Target density of states near the Fermi level: a search among crystals that contain niobium

Search over 11 crystals that contain niobium. Target density of states near the Fermi level: 0.363 states/eV per atom within 0.030 states/eV per atom. Each candidate is a separate PBE calculation in Elk 10.4.9. Before these calculations, the geometries were relaxed with r2SCAN. Candidates and their known mean atomic mass:

```
candidate,mean atomic mass (u)
NbRh (Pmma),98
Zr2Ti2NbN5 (Immm),44
NbN (rock salt),53
TaNbCN (P4/mmm),75
NbRu6Mo (P4/mmm),99
NbHg (Pmma),147
TaNbP2 (P4/mmm),84
Nb3Ge (Pm-3n),88
TiNbGe2 (Cmmm),72
NbMoN2 (P-3m1),54
TiNbCN (P4/mmm),42
```

Known trend for crystals that contain niobium: mean atomic mass and density of states near the Fermi level mostly rise together. The choice of candidates follows this. The first candidate is NbRh. Its density of states near the Fermi level comes out as 1.029 states/eV per atom. That is too high. Next comes a crystal with a lower mean atomic mass: TiNbCN, at 42 u. It gives 0.373 states/eV per atom. This is the crystal the search was for. The search ends.